Which of 8 crystals of space group R32 has a minimum direct gap of 1.84 eV, within 0.10 eV? To answer this, we calculate the minimum direct gap of one candidate after another with WC in GPAW. Before these calculations, the structures were relaxed with a different method, PBEsol.

The known values of the mean atomic mass for the candidates are given in the following table.

```json
[
  {"candidate": "CaZrAl2O6", "mean atomic mass (u)": 28.1},
  {"candidate": "AlInO3", "mean atomic mass (u)": 38.0},
  {"candidate": "CdSnO3", "mean atomic mass (u)": 55.8},
  {"candidate": "ScInO3", "mean atomic mass (u)": 41.6},
  {"candidate": "YScO3", "mean atomic mass (u)": 36.4},
  {"candidate": "YAlO3", "mean atomic mass (u)": 32.8},
  {"candidate": "LuYO3", "mean atomic mass (u)": 62.4},
  {"candidate": "YInO3", "mean atomic mass (u)": 50.3}
]
```

Among crystals of space group R32, a higher mean atomic mass has mostly gone together with a smaller minimum direct gap in earlier results. We use this tendency to choose among the candidates.

We begin with AlInO3, for which the calculation gives 2.79 eV.

Too high a value calls for a higher mean atomic mass. The next candidate is YInO3, at 50.3 u, and it yields 2.78 eV.

Since the value is too high, the next candidate should have a higher mean atomic mass. We choose CdSnO3 (55.8 u), which gives 0.59 eV.

Let us summarize the search. Following its rule and the results gathered, one expects the desired crystal to have a mean atomic mass no lower than 50.3 u and no higher than 55.8 u. Inspection of the remaining candidates shows that none has a mean atomic mass in this interval, so the search yields no crystal. For comparison, YInO3 gave the closest value, 2.78 eV, over the three runs carried out.